Searching crystals of space group I-42m for a crystal of given longitudinal speed of sound

Among 11 crystals of space group I-42m, find one with a longitudinal speed of sound of 10.1 km/s (tolerance 0.3 km/s). Calculations: r2SCAN in VASP, one candidate per run.

Each candidate's volume per atom, from earlier calculations:

```
candidate	volume per atom (Å³)
Si7Sn	21.678
Mg2InCuS4	21.883
Al4CN2O	10.773
Al4CSN2	12.579
NbCu3Te4	27.003
Cu2HgSiSe4	22.553
BeAg2SnS4	21.116
In4GeBi2Te	35.620
AlGaAg2S4	21.264
BeAg2GeS4	19.726
Al4SeCN2	13.118
```

For crystals of space group I-42m, previous calculations show volume per atom and longitudinal speed of sound mostly moving in opposite directions: a larger volume per atom, a lower longitudinal speed of sound. The choice follows from that. Si7Sn goes first and gives a longitudinal speed of sound of 7.5 km/s. As the value fell short of the target, Al4SeCN2, whose volume per atom is smaller at 13.118 Å³, was calculated next and gave 8.8 km/s. Too low. A smaller volume per atom should help, so the next candidate is Al4CN2O, with a volume per atom of 10.773 Å³. It gives 10.3 km/s. This crystal fits, so the search stops.